Problem: which of 14 films with (001) faces has an electron affinity of 2.26 eV, within 0.10 eV? The electron affinity is calculated with HSE06 in VASP, one candidate at a time. The geometries come from an earlier relaxation with PBEsol. The following table lists the band gap of each candidate, known from earlier calculations.

```
candidate	crystal structure	film	band gap (eV)
GeSnO4(001)	P2_1/c	10.2 Å	2.58
HfNb2O6(001)	P4_2/mnm	4.5 Å	2.99
SnF2(001)	P4_12_12	10.2 Å	3.93
Sb2O3(001)	Pccn	10.8 Å	2.89
CdSb(001)	Pbca	8.5 Å	1.17
LiGaO2(001)	I4_1/amd	6.4 Å	2.99
Hf3Se2O4(001)	–	8 Å, Se at the surface	1.77
InS(001)	Pnnm	3.9 Å	2.21
LiAlO2(001)	P4_12_12	6.3 Å	5.47
TeO2(001)	P4_32_12	7.4 Å	4.63
Ge2SnO6(001)	C2/c	10.6 Å	2.85
CdS(001)	rock salt	8.1 Å	0.87
MnWO4(001)	P2/c	5.0 Å	4.06
NiWO4(001)	P2/c	7.4 Å	3.21
```

Among films with (001) faces, a larger band gap has mostly gone with a smaller electron affinity in earlier results. The search uses this as a guide. We start with LiAlO2(001). The result is 2.06 eV. To raise the result, TeO2(001) is taken next, with a smaller band gap of 4.63 eV. It gives 2.33 eV. This crystal meets the target 2.26 eV within the tolerance, so it is the one sought. The search ends after two runs.